# Which biaxial strain in the (001) plane gives the wanted density for LaAlO3 (cubic perovskite)

Target: a density of 6.56 g/cm³ for LaAlO3 (cubic perovskite), within 0.01 g/cm³. I vary the biaxial strain in the (001) plane and calculate with PBEsol, using Quantum ESPRESSO. I have no settings other than 0, +0.8, +1.6 and +2.4 % to work with.

Starting point +2.4 %. Result: 6.40 g/cm³. So far the result is too low. I know that stretching a crystal usually lowers its density. That points to +0.8 %, and there I got 6.53 g/cm³. The last step went the right way, only not far enough. At 0 % the result is 6.60 g/cm³. No setting meets the tolerance. The target lies between the results of 0 % and +0.8 %, but neither is close enough. The closer one is +0.8 %, with 6.53 g/cm³. A straight line between the two results reaches 6.56 g/cm³ at about +0.46 %.